The task is to find the biaxial strain in the (11-20) plane at which MgZn3O4 (P3m1) has a mean nearest-neighbour distance of 1.9665 Å, within 0.0008 Å, using PBEsol in VASP. Calculations are available only at the following settings: -3.6, -2.4, -1.2 and 0 %.

The run at -2.4 % comes first and gives 1.9612 Å. The result is too low, and because stretching a crystal usually moves its atoms apart, the next setting is 0 %. It yields 1.9728 Å. A straight line through the two latest runs gives about -1.3 %. Rounded to the nearest setting, -1.2 %, the run yields 1.9664 Å. The value falls inside the tolerance around the target, 1.9665 Å, and the search ends.

The table lists each of these runs in sequence.

```
strain (%)  mean nearest-neighbour distance (Å)
-2.4                                     1.9612
0                                        1.9728
-1.2                                     1.9664
```